## Tuning the mean nearest-neighbour distance of Sb2Te3 (single layer) by biaxial strain in its plane

The aim is to find the biaxial strain in its plane at which Sb2Te3 (single layer) has a mean nearest-neighbour distance of 3.044 Å to within 0.001 Å. Each run is a PET-MAD-S 1.6 calculation in UPET 0.3.1. No settings other than -1, -0.5, 0, +0.5 and +1 % can be run.

At -0.5 %, the first calculation yields 3.030 Å. The search moves to 0 %, because the value is too low and stretching a crystal usually moves its atoms apart. The result there is 3.035 Å. The last two runs, joined by a straight line, point to about +0.90 %. At +1 %, the nearest setting available, the result is 3.045 Å. With the result this close to 3.044 Å, within the tolerance, no further runs are needed. The search took three runs.